**Searching point defects in crystals that contain selenium for a wanted change in volume per atom**

Here is the question. Which of these 13 point defects in crystals that contain selenium has a change in volume per atom of -3.164 %, within 0.200 %? We calculate the change in volume per atom one candidate at a time, with rev-vdW-DF2 in VASP. From earlier calculations, we already know the distance to the site's neighbours of each candidate. Here they are.

| candidate | crystal structure | defect | mean distance to neighbours (Å) |
|---|---|---|---|
| WMoTe3Se | Pm | 16.7% Bi | 2.9021 |
| Ti2TeSe2S | P3m1 | Nb-doped, cell of 24 atoms | 2.6858 |
| GaSe | P-6m2 | Nb-doped, cell of 32 atoms | 2.5306 |
| ZrMoTe2Se2 | P3m1 | 12.5% Sb | 2.9044 |
| HfTiSe2S2 | P2/m | Sb-doped, cell of 24 atoms | 2.7036 |
| AlInTeSe | P3m1 | Co-doped, cell of 32 atoms | 2.3997 |
| WMoTeSe3 | P-3m1 | 25% In | 2.9301 |
| GeSb2Se4 | R3m | Al-doped, cell of 28 atoms | 2.5064 |
| Ga2In2Se3S | P3m1 | Mn-doped, cell of 32 atoms | 2.4257 |
| GeSnSeS | Pm | 12.5% Bi | 2.7880 |
| WSe2 | P6_3/mmc | Te-doped, cell of 24 atoms | 2.7369 |
| NbW3SeS7 | P3m1 | As-doped, cell of 36 atoms | 2.6716 |
| NbMoSe4 | P-6m2 | S-doped, cell of 24 atoms | 2.4528 |

We can lean on earlier results for point defects in crystals that contain selenium. In those, the change in volume per atom is mostly larger where the distance to the site's neighbours is larger. So we pick candidates with that in mind.

We calculate WMoTe3Se with 16.7% Bi first and get -0.035 %. The result is too high, so the next distance to the site's neighbours should be smaller. Al-doped GeSb2Se4 has 2.5064 Å. It gives -0.695 %. Above target. We go to Co-doped AlInTeSe, with its smaller distance to the site's neighbours of 2.3997 Å, and get -3.276 %. That result falls inside the tolerance. The search ends here with this crystal, after three runs.